The aim is to find, among 12 crystals of space group P-3m1 that contain oxygen, one with a density of 5.76 g/cm³ (tolerance 0.20 g/cm³). Each candidate is calculated in turn with rev-vdW-DF2 in VASP. Candidates and their mean atomic mass, known beforehand:

```
candidate  mean atomic mass (u)
In2CdSnO6                  55.7
TiN2O6F2                   19.1
Zn3H4O5                    23.3
MnH2O2                     17.8
NbWO4                      56.8
Al2CdSnO6                  38.1
Ga2CdSnO6                  46.7
In2Ge2O5                   50.5
Ge2Bi2O5                   71.5
PtO2                       75.7
Ga2Ge2O5                   40.5
CdH2O2                     29.3
```

Following earlier results for crystals of space group P-3m1 that contain oxygen, in which a higher mean atomic mass mostly came with a higher density, the choice is made accordingly.

Starting with Ga2CdSnO6, the density comes out as 6.24 g/cm³.

Since the value is too high, we pick Ga2Ge2O5 with its lower mean atomic mass (40.5 u) and obtain 5.66 g/cm³.

This lies close enough to the target of 5.76 g/cm³, which makes this crystal the answer.